The aim of this search is to identify, among 11 crystals that contain tin, one whose band gap equals 3.73 eV to within 0.10 eV. Each candidate was calculated individually with Quantum ESPRESSO at the PBE level. Each candidate's mean nearest-neighbour distance is already known from earlier calculations, and the values are tabulated as follows.

```
candidate      structure  mean nearest-neighbour distance (Å)
BaSrTiSnO6         F-43m                                2.170
SnCN2               R-3m                                1.579
Si3Ge4Sn2C           R3m                                2.371
Cs2SnPbI6         P4/mmm                                3.422
Al3Sn               Cmmm                                3.006
CaSnB2O6             R-3                                1.554
LiAgSnSbAs          Pmm2                                2.712
SiGe2Sn3            P3m1                                2.600
SiSn                C2/c                                2.506
Sn3N4              I-43d                                2.075
Mg2Sn       antifluorite                                2.948
```

Previous results for crystals that contain tin show a general tendency for the band gap to be smaller when the mean nearest-neighbour distance is larger, and candidates were chosen with this in mind.

1. We began with SiGe2Sn3, obtaining a band gap of 0.00 eV.
2. As the result falls short of the target, we turned to SnCN2, whose mean nearest-neighbour distance is smaller (1.579 Å). The calculated value is 0.57 eV.
3. The result is under the target, so we moved to CaSnB2O6, a crystal with a smaller mean nearest-neighbour distance (1.554 Å). Its value is 3.70 eV.

The search thus ends with this crystal, whose value agrees with the target of 3.73 eV within the tolerance.